## Selecting from crystals that contain phosphorus by band gap

Among 10 crystals that contain phosphorus, I searched for one whose band gap is 2.56 eV to within 0.06 eV. Each candidate was calculated separately with PBEsol0 in the unnamed code. Structural relaxation was done separately, with PBEsol, before these runs.

Known mean atomic mass of the candidates:

| candidate | structure | mean atomic mass (u) |
|---|---|---|
| Li3PS4 | I-42m | 23 |
| Al2AsP | P3m1 | 40 |
| GaAlP2 | Pmc2_1 | 40 |
| AlGa2BP4 | Pm | 38 |
| Ga2AsP | P3m1 | 61 |
| AlIn4As3P2 | I-4m2 | 77 |
| Ga3In2P5 | R3m | 59 |
| In2AsP | P3m1 | 84 |
| NbP | I4_1md | 62 |
| GaBP2 | Pmc2_1 | 36 |

To choose among the candidates, I rely on earlier results for crystals that contain phosphorus, which show that those with a higher mean atomic mass mostly have a smaller band gap.

My first calculation was for AlIn4As3P2. It gave 1.78 eV.

To bring the value up, I picked NbP, with a lower mean atomic mass (62 u), and got 0.00 eV.

For NbP the value moved the wrong way, so the mean atomic mass is only a rough guide. The search continued. Since the value falls short of the target, I took Li3PS4, whose mean atomic mass is lower at 23 u. The result was 4.64 eV.

To bring the value down, I picked Ga2AsP, with a higher mean atomic mass (61 u), and got 2.51 eV.

That matches the target of 2.56 eV within the tolerance, so this is the crystal I was after.